## Searching crystals of space group R3m that contain selenium for a target lattice parameter a

The aim is to find, among 17 crystals of space group R3m that contain selenium, one with a lattice parameter a of 4.58 Å, to within 0.03 Å. Candidates are calculated one after another with r2SCAN+D4, using VASP.

The table below gives the known mean atomic mass of each candidate.

```
candidate     mean atomic mass (u)
ZnCd2HgSe2S2                    89
Sb2Te2Se                       116
ZnCdSeS                         72
Cd2TeSe                        108
Ga2SeS                          63
GaSbTe2Se                      105
ZnCdSe2                         84
CdHgSeS                        106
InBiSe3                        112
Hg4Te3Se                       158
InSbSe3                         95
InSe                            97
Mg4CdSe2S3                      46
Be4CdSe2S3                      40
BiSbSe3                        114
BiSbTe2Se                      133
Zn2Cd2Te3Se                    102
```

For crystals of space group R3m that contain selenium, earlier results suggest that mean atomic mass and lattice parameter a rise together: a higher mean atomic mass usually means a larger lattice parameter a. This is how the candidates are chosen.

For CdHgSeS, the first candidate, the result is 4.25 Å. The result is too low. We move to a crystal with a higher mean atomic mass, Hg4Te3Se (158 u), which gives 4.57 Å. The calculation for Hg4Te3Se gives 4.57 Å, which meets the target. This took two runs.